I search for the strain along [1-100] under uniaxial stress that brings the band gap of Li2ZnCdP2 (R3m) to 0.832 eV ± 0.004 eV, calculating with PBE in VASP. I can run calculations only at the following settings: -4.5, -3, -1.5 and 0 %.

I start at 0 % and obtain 0.885 eV. My first run used the setting at one end of the range, and its result came out too high. That leaves only settings on one side, so I ran -3 % next, which gives 0.835 eV. This meets the target within the tolerance, which ends the search after two runs.